Matching a wanted mean nearest-neighbour distance within crystals that contain boron

Which of 9 crystals that contain boron has a mean nearest-neighbour distance of 1.717 Å, within 0.020 Å? The mean nearest-neighbour distance is calculated with MACE-MPA-0+D3(BJ) in MACE, one candidate at a time.

The candidates, with their known mean atomic mass:

| candidate | mean atomic mass (u) |
|---|---|
| GaBPN (P3m1) | 31 |
| BaScAlB2O7 (R3) | 29 |
| B2SbP (R3m) | 44 |
| TaNbB2O8 (I-4m2) | 35 |
| GaBN2 (Pmm2) | 27 |
| BPO4 (I-4) | 18 |
| AlInBAs2P (C222_1) | 56 |
| BC2N (P222_1) | 12 |
| GaB3PN3 (Cm) | 22 |

The choice is guided by earlier results for crystals that contain boron: where the mean atomic mass is higher, the mean nearest-neighbour distance is mostly larger as well.

First candidate: GaB3PN3, giving 1.547 Å.

The result is too low, so GaBPN follows, with a higher mean atomic mass of 31 u. It yields 1.783 Å.

To bring the value down, GaBN2 (Pmm2) with a lower mean atomic mass (27 u) is calculated next: 1.557 Å.

A straight line through the last two results puts the target at a mean atomic mass of about 30 u. Of those left, BaScAlB2O7 comes nearest (29 u) and gives 1.584 Å.

Search ended without a match after four runs. From the results and the search rule, the wanted crystal should have a mean atomic mass between 29 u and 31 u, but no untried candidate falls in that range. Closest result: GaBPN, at 1.783 Å.